# Adjustment of strain along [0001] under uniaxial stress to reach a target mean nearest-neighbour distance in YCo3 (R-3m)

For YCo3 (R-3m), the strain along [0001] under uniaxial stress is sought at which the mean nearest-neighbour distance equals 2.5641 Å within a tolerance of 0.0008 Å. The mean nearest-neighbour distance is calculated with MACE-MPA-0 using MACE. Calculations are available only at 0, +0.8, +1.6 and +2.4 %.

A first calculation at 0 % yields 2.5486 Å.
The value obtained so far is too low. Since stretching a crystal usually moves its atoms apart, the next setting is +1.6 %, which gives 2.5589 Å.
A linear estimate from the last two runs places the target at about +2.41 %. The run is made at +2.4 %, the nearest available setting, and gives 2.5644 Å.
The value is thus close enough to the target of 2.5641 Å, and the search concludes.